### Screening crystals of space group C2 by effective hole mass

Among 12 crystals of space group C2, one with an effective hole mass of 0.51 mₑ, within 0.09 mₑ, is sought. Each candidate gets a separate r2SCAN calculation in the unnamed plane-wave code. Earlier calculations give the minimum direct gap of each candidate:

| candidate | minimum direct gap (eV) |
|---|---|
| Ga2Cu2Se3S | 0.735 |
| NaCuH2O2 | 2.659 |
| CdSi2SnO7 | 3.822 |
| SiC3O8 | 7.598 |
| In2Cu2Te3S | 0.400 |
| Zn2Cd3Sn3O8 | 1.282 |
| Cd3Cu2Sn3O8 | 0.947 |
| TiSi2O6 | 4.862 |
| ScPSe2S2 | 1.272 |
| Mg2Ge2Sb3P | 0.921 |
| Cd2Sn2AsP3 | 0.565 |
| Al2Cu2TeS3 | 1.617 |

Earlier results for crystals of space group C2 show that a larger minimum direct gap mostly goes with a larger effective hole mass. This guides the choice.

Candidate one is TiSi2O6, at 2.76 mₑ. Too high, so the search moves to a smaller minimum direct gap and takes In2Cu2Te3S (0.400 eV), which yields 0.40 mₑ. Linear estimate: a minimum direct gap of about 0.608 eV. Nearest remaining candidate: Cd2Sn2AsP3, at 0.565 eV, giving 0.12 mₑ. Against the rule of thumb, Cd2Sn2AsP3 lands further from the target. The minimum direct gap alone does not decide the outcome, and the search continues. A larger minimum direct gap should raise the result, so Al2Cu2TeS3 (1.617 eV) follows and gives 0.55 mₑ. The search ends here. This crystal meets the target of 0.51 mₑ.